# A crystal with a given Young's modulus among crystals of space group P3

Which of 14 crystals of space group P3 has a Young's modulus of 346.71 GPa, within 10.00 GPa? The Young's modulus is calculated with PET-OMat-S in UPET, one candidate at a time.

Previous calculations supply the volume per atom for all candidates. They are collected in the following table.

| candidate | volume per atom (Å³) |
|---|---|
| Si5SnPbC5 | 13.6 |
| TaNbVN3 | 11.0 |
| TaSi5SnC5 | 12.4 |
| Sc3Al3Ga2In3BN12 | 12.6 |
| TiWCN | 10.9 |
| Si5GeSnC5 | 12.8 |
| Ta3WMo2N6 | 11.2 |
| ZrHf4Ta5Si6 | 17.4 |
| Sc3Al3GaIn4BN12 | 12.9 |
| Al5GaAsPN4 | 14.0 |
| Ca3Ag3AsP2 | 20.8 |
| Ta3VCr2C6 | 10.7 |
| Sc3Al3Ga3In2BN12 | 12.2 |
| MgBe4CdTe6 | 26.6 |

For crystals of space group P3, earlier results link volume per atom and Young's modulus: where the volume per atom is larger, the Young's modulus is mostly lower. This trend guides the choice. For the first candidate, Sc3Al3Ga2In3BN12, the result is 183.08 GPa. This is too low, so the next candidate has a smaller volume per atom: TiWCN, at 10.9 Å³. It gives 345.83 GPa. Its value matches the target of 346.71 GPa within the tolerance, so this is the crystal we were looking for.